At which biaxial strain in the (100) plane does the mean nearest-neighbour distance of HfSe2 (P2_1/c) come to 2.6869 Å, within 0.0020 Å? This is determined with r2SCAN in the unnamed code. Calculations are available for -2, -1, 0, +1 and +2 % only.

A first run at 0 % gives 2.6632 Å. It is known that stretching a crystal usually moves its atoms apart. As the current value is too low, +2 % is run next and gives 2.6880 Å.

The target is thus met within the tolerance after two runs. An interpolation between the runs gives about +1.91 % as the setting for exactly 2.6869 Å.